## Search among crystals of space group P2/m for a wanted density of states near the Fermi level

Target density of states near the Fermi level 0.335 states/eV per atom, tolerance 0.030 states/eV per atom, among 9 crystals of space group P2/m. Calculations one candidate at a time, AM05 in VASP. All structures had been relaxed with PBEsol prior to the calculations. Each candidate's mean atomic mass is already available:

```
candidate   mean atomic mass (u)
Ni2AgAu                    105.6
HfTiMo2N4                   59.3
HfNbMo2N4                   64.9
AgAuPt2                    173.8
FeCoNiPd                    70.0
ZrHfMo2N4                   64.7
AuBiTe4                    152.7
AgAuRh2                    127.7
MnFeCo3Pd3                  75.9
```

For crystals of space group P2/m, mean atomic mass and density of states near the Fermi level have mostly risen together in earlier results: a higher mean atomic mass, a higher density of states near the Fermi level. Candidates are picked accordingly.

Run 1: AgAuPt2. Result 0.491 states/eV per atom. A lower mean atomic mass should lower the result. Candidate AuBiTe4 (152.7 u) gives 0.384 states/eV per atom. Since the value is above the target, AgAuRh2 follows, with its lower mean atomic mass of 127.7 u. It gives 1.371 states/eV per atom. Contrary to the expected trend, AgAuRh2 ends up further from the target. The mean atomic mass does not account for everything. A lower mean atomic mass should lower the result. Candidate HfTiMo2N4 (59.3 u) gives 0.332 states/eV per atom. That matches the target within tolerance. The search ends with this crystal.